Crystals that contain barium screened for a given volume per atom

Sought is a crystal among 12 crystals that contain barium whose volume per atom is 26.27 Å³ (within 0.70 Å³). Candidates are calculated one after the other with LDA, using GPAW 26.7.0. The table below gives the known mean atomic mass of every candidate.

```
candidate      structure  mean atomic mass (u)
BaSrLi2P2           Imm2                 50.13
BaMg2P2            P-3m1                 49.58
BaW2PbO8             I-4                 70.02
BaAgAs          P6_3/mmc                106.71
Ba5SrSnPbO2       P4/mmm                113.22
BaCa2Sb2           P-3m1                 92.20
Ba2TaAsO6          Fm-3m                 62.65
BaAuAs          P6_3/mmc                136.41
Ba2HfTiO6         P4/mmm                 59.70
BaCuAs             P-6m2                 91.93
BaCo2As2          I4/mmm                 81.01
Ba4ZrHfSi4O16         P4                 45.67
```

The candidates were chosen with the help of a trend seen in earlier results for crystals that contain barium: where the mean atomic mass is higher, the volume per atom is mostly larger as well.

A first calculation for BaCo2As2 yields 18.33 Å³. Since the value is too low, a higher mean atomic mass is looked for. Ba5SrSnPbO2 (113.22 u) is chosen and gives 30.00 Å³. Fitting a straight line to the last two results gives a mean atomic mass of about 102.92 u. So BaAgAs is next, at 106.71 u. Its result is 25.98 Å³. The target of 26.27 Å³ is met within the tolerance, so this crystal is the one that was looked for.